Finding the pressure that gives CdPbTeS (P4/mmm) a chosen lattice parameter a

The question is which pressure brings the lattice parameter a of CdPbTeS (P4/mmm) to 4.318 Å, within 0.003 Å. Calculations with PBEsol in SIESTA 5.4.2 answer it. The set of possible settings is limited to 0, 0.5, 1 and 2 GPa.

The search starts at 2 GPa. The result is 4.285 Å. So far the result is too low. Since pressure usually shortens the lattice parameters, the next setting is 0.5 GPa. It gave 4.325 Å.

One result is above the target, the other below: at 0.5 GPa and 2 GPa. The next run, at 1 GPa, lies between them. It yields 4.312 Å. Settings 0.5 GPa and 1 GPa are neighbours. Their results enclose 4.318 Å. Neither is within the tolerance. The nearest result belongs to 1 GPa: 4.312 Å. A linear estimate gives about 0.77 GPa.